Target: elastic constant C13 equal to 23 GPa within 2 GPa, among 12 crystals that contain strontium. Method PBE, code SIESTA, one candidate per run.

Each candidate already has a calculated formation energy from earlier work. These are the values:

```
candidate             formation energy (eV/atom)
Ba4Sr (I4/m)                               −0.01
Sr4Sb2O (I4/mmm)                           −1.70
SrCuO2 (P4/mmm)                            −1.81
SrLi2Ga2 (I4/mmm)                          −0.34
SrMgF4 (R-3m)                              −3.70
SrMgS2 (R-3m)                              −1.86
SrPbO2 (P4/mmm)                            −2.00
SrLi4Se2Br2 (P4/mmm)                       −1.57
SrMg2Bi2 (P-3m1)                           −0.62
Sr4As2O (I4/mmm)                           −1.76
SrZnO2 (P4/mmm)                            −1.90
SrCdF4 (R-3m)                              −3.17
```

For crystals that contain strontium, previous results show a trend: higher formation energy, mostly lower elastic constant C13. The choice of candidates follows it.

SrMg2Bi2 first: 20 GPa. Since the value is too low, a lower formation energy is needed. SrLi4Se2Br2, with −1.57 eV/atom, gives 15 GPa. Contrary to the rule of thumb, SrLi4Se2Br2 lands further from the target, so more than formation energy matters. Since the value is too low, a lower formation energy is needed. SrPbO2, with −2.00 eV/atom, gives 49 GPa. Fitting a line through the last two results gives a formation energy of roughly −1.67 eV/atom. Of the remaining crystals, Sr4Sb2O comes closest with −1.70 eV/atom, and gives 21 GPa. This crystal meets the target within the tolerance. Total: four runs.